### Target minimum direct gap of ZnSiN2 (Pna2_1) by varying the pressure

Using GPAW 26.7.0 and r2SCAN, we sought the pressure at which the minimum direct gap of ZnSiN2 (Pna2_1) comes to 4.541 eV, with a tolerance of 0.030 eV. The possible settings are 0, 5, 10, 15 and 20 GPa, and no others.

The run at 5 GPa comes first and gives 4.382 eV.

The value is too low. With only one point, the direction is unclear, so we try 15 GPa, which gives 4.665 eV.

A linear estimate from the last two runs puts the target at about 10.6 GPa, so we run the closest setting, 10 GPa, and get 4.529 eV.

The result is within tolerance, which ends the search after three runs.

Every run, listed in the order it was made:

```
pressure (GPa),minimum direct gap (eV)
5,4.382
15,4.665
10,4.529
```